**Adjusting biaxial strain in the (100) plane to reach a target band gap for Si3GeO8 (C2/m)**

We sought the biaxial strain in the (100) plane at which the band gap of Si3GeO8 (C2/m) reaches 5.649 eV, within 0.020 eV, using HSE06@PBE calculations in GPAW 26.7.0. All calculations used structures that had been relaxed beforehand with PBE. Runs are available at -0.5, 0, +0.5 and +1 % and at no other settings.

At 0 %, the calculated value is 5.541 eV. The result is under the target. A second calculation at -0.5 %, performed to find out which direction to follow, gives 5.649 eV. As this falls within the tolerance, the search stops, having taken two runs in total.